Which of 11 crystals that contain indium had a band gap of 1.227 eV, within 0.050 eV? To find out, we calculated the band gap of one candidate at a time, using r2SCAN in VASP 6.6.1.

The mean atomic mass of each candidate was known beforehand and is listed below.

```
candidate,structure,mean atomic mass (u)
La3Ga2InPt3,Amm2,140
Al2In4As3P3,Cm,69
V6InSn,Pm-3,67
Al2InSb3,Imm2,89
Al3GaIn2SbAs5,Cm,73
AlInBi2,P3m1,140
KInO2,R-3m,46
In2Ge,antifluorite,101
Sc3InN4,P2/c,38
Zn4In2CuAgSe8,Amm2,81
AlIn4As4P,Cm,82
```

Among crystals that contain indium, a higher mean atomic mass had mostly gone together with a smaller band gap in earlier results. This pattern helped us decide which candidate to try.

The search started with AlIn4As4P. The calculation gave 0.626 eV. This was too low, so next we chose a crystal with a lower mean atomic mass: KInO2, whose mean atomic mass is 46 u. It gave 1.228 eV. This was the crystal we had been looking for, so the search stopped here.